## Finding the pressure at which SiO2 (P6_3/mmc) reaches a target mean nearest-neighbour distance

Which pressure gives SiO2 (P6_3/mmc) a mean nearest-neighbour distance of 1.586 Å, within 0.001 Å? Runs with r2SCAN in VASP are carried out until this is settled. Only the settings 0, 2, 4 and 6 GPa can be used in the calculations.

We begin at 4 GPa and obtain 1.590 Å. The value obtained so far is too high. Since pressure usually brings the atoms closer together, the next run uses 6 GPa, which gives 1.584 Å. The search ends without a setting that meets the tolerance. Between the neighbouring settings 4 GPa and 6 GPa the result passes the target of 1.586 Å, yet both results lie outside the tolerance. The best available is 6 GPa, which gives 1.584 Å, and a straight-line estimate puts the target at about 5.3 GPa.